Which of 16 crystals that contain cadmium has a formation energy of −0.6243 eV/atom, within 0.0600 eV/atom? I calculated the formation energy with PBEsol in VASP, one candidate at a time.

The known mean atomic mass of the candidates is as follows.

```
candidate             mean atomic mass (u)
CdBiBrO2 (P2_1/m)                     86.7
Cd3Te2Se (P-3m1)                     111.9
Mg2Zn3CdO6 (P31m)                     37.8
KLaCd4 (F-43m)                       104.6
Ga2CdSe4 (I-4)                        81.1
CdGeO3 (R-3)                          46.6
CdHgTeSe (I-4m2)                     129.9
Cd5SnO6 (P31m)                        64.7
K4CdBi2 (R-3m)                        98.1
ZnCdSe2 (R-3m)                        83.9
Mg2Cd3Co3O8 (Pm)                      43.2
Zn2CdHgTe2Se2 (Pmm2)                 107.1
Cd3HgTe3S (R3m)                      119.1
Cd2SiO4 (Imma)                        45.3
Mg2Zn3CdO6 (R3)                       37.8
In2CdSnO6 (P-6m2)                     55.7
```

For crystals that contain cadmium, earlier results indicate that a higher mean atomic mass mostly goes with a higher formation energy, and I chose the candidates with this in mind. My first calculation was for Cd3HgTe3S. The result is −0.3402 eV/atom. Since the result is too high, the next candidate has a lower mean atomic mass. I chose KLaCd4 (104.6 u), which gives −0.1240 eV/atom. Against the rule of thumb, KLaCd4 took the result further from the target. The mean atomic mass alone does not decide the outcome, and the search goes on. Since the result is too high, the next candidate has a lower mean atomic mass. I chose Ga2CdSe4 (81.1 u), which gives −0.5868 eV/atom. So this is the crystal that the search was meant to find, reached after three runs.